I looked for a crystal among 13 crystals of space group R3m with a minimum direct gap of 2.247 eV within 0.100 eV, calculating one candidate at a time with SCAN in VASP.

For each candidate, the mean nearest-neighbour distance is known from previous calculations:

| candidate | mean nearest-neighbour distance (Å) |
|---|---|
| NaCNO | 1.496 |
| InAlN2 | 1.946 |
| GaAlP2 | 2.361 |
| Zn2Cd2Te3Se | 2.617 |
| AlInSbAs | 2.554 |
| Ca2TeSe | 2.895 |
| MgSiN2 | 1.776 |
| GeS | 2.538 |
| InAlSb2 | 2.707 |
| BaTiO3 | 2.069 |
| GaBN2 | 1.649 |
| Al5Sb2P3 | 2.425 |
| AlInP2 | 2.406 |

Earlier results for crystals of space group R3m show that those with a larger mean nearest-neighbour distance mostly have a smaller minimum direct gap. I used this to choose the candidates. The first candidate is AlInSbAs, with a minimum direct gap of 0.279 eV. Below the target. BaTiO3 has a smaller mean nearest-neighbour distance, 2.069 Å, and gives 3.033 eV. A linear estimate through the last two results puts the mean nearest-neighbour distance at about 2.207 Å. The nearest remaining crystal, GaAlP2 at 2.361 Å, gives 2.223 eV. This is the crystal in question. The search is finished after three runs.